### A target electronic permittivity sought within crystals of space group R-3c

From a set of 13 crystals of space group R-3c, a crystal with an electronic permittivity of 3.2 (tolerance 0.1) is sought. The calculations are carried out with PBE in VASP, for one candidate at a time.

The band gap of each candidate is known from earlier calculations and is listed below.

| candidate | band gap (eV) |
|---|---|
| LiTaO3 | 3.2 |
| SO3 | 1.5 |
| TaAgO3 | 1.9 |
| Sr4PdO6 | 1.6 |
| Mg4PdO6 | 2.0 |
| InBO3 | 2.6 |
| AlBO3 | 5.8 |
| AlCl3 | 3.2 |
| MgCO3 | 5.0 |
| Al2O3 | 5.9 |
| Ca4PdO6 | 1.8 |
| LaAlO3 | 4.0 |
| ZnCO3 | 3.6 |

Among crystals of space group R-3c, earlier results indicate that a larger band gap mostly goes with a lower electronic permittivity. The choice of candidates follows this trend.

The search begins with LaAlO3, for which the calculated electronic permittivity is 4.7. That is too high, so the next candidate has a larger band gap: Al2O3, at 5.9 eV. It gives 3.3. The result is within the tolerance, and the search ends with this crystal.